Density of Si5Sn (P3m1) as a function of biaxial strain in the (0001) plane

The biaxial strain in the (0001) plane at which Si5Sn (P3m1) attains a density of 3.207 g/cm³, within 0.010 g/cm³, is sought through calculations with LDA in CP2K 2026.2. Results are available solely for -2.4, -1.2, 0, +1.2 and +2.4 %.

A first calculation at +1.2 % yields 3.265 g/cm³.

It is known that stretching a crystal usually lowers its density. As the value obtained so far is too high, +2.4 % is chosen next and yields 3.205 g/cm³.

With 3.205 g/cm³ at +2.4 %, the target of 3.207 g/cm³ is met in two runs.

Interpolation between the runs places the exact value of 3.207 g/cm³ at about +2.36 %.